The question addressed here is which pressure gives Mg6Sb3As (R-3m) a lattice parameter c of 11.4582 Å, to within 0.0100 Å. Runs are carried out with TPSS in VASP. Only the settings 0, 1, 2, 3 and 4 GPa are available for these runs.

At 1 GPa, the starting point, the result is 11.5842 Å.

The value so far is too high. Since pressure usually shortens the lattice parameters, the next setting lies on the side this indicates, and 3 GPa gives 11.4589 Å.

The result is within tolerance, which concludes the search.